## The biaxial strain in the (110) plane required for a given volume per atom of Fe2Co3Ni3 (P4mm)

The question considered here is at which biaxial strain in the (110) plane the volume per atom of Fe2Co3Ni3 (P4mm) reaches 10.989 Å³, to within 0.030 Å³. It is answered by calculations with PBEsol in VASP. Calculations can be performed only at the following settings: 0, +1.5, +3 and +4.5 %.

The search begins at 0 %, where the value obtained is 10.555 Å³. At this stage the result is too low. It is known that stretching a crystal usually gives it more volume, and the search therefore moves to +3 %, where the value is 11.002 Å³. This value lies within the tolerance, so no further runs are needed.